This record asks which of 9 crystals of space group P6/mmm has a density of states near the Fermi level of 0.212 states/eV per atom, to within 0.010 states/eV per atom. The density of states near the Fermi level is calculated for one candidate at a time with SCAN in GPAW 26.7.0. Earlier calculations give the following values of volume per atom for the candidates:

```
candidate  volume per atom (Å³)
NaAu5                      20.3
RbAu5                      21.8
KAu5                       21.2
TaB2                        9.0
HfB2                        9.8
SrSn2                      32.5
SrHg2                      28.1
SrGa2                      25.6
ZrB2                       10.2
```

Earlier work on crystals of space group P6/mmm suggests that their volumes per atom and densities of states near the Fermi level mostly rise together, a larger volume per atom going with a higher density of states near the Fermi level. That guided the selection here. The search begins with ZrB2, whose density of states near the Fermi level comes out at 0.095 states/eV per atom. As the result falls short of the target, the next candidate has a larger volume per atom. NaAu5 (20.3 Å³) yields 0.189 states/eV per atom. On a linear estimate the target corresponds to a volume per atom of about 22.8 Å³. Among those left, RbAu5 lies closest with 21.8 Å³. Its result is 0.214 states/eV per atom. As this is close enough to the target of 0.212 states/eV per atom, no further crystals were examined.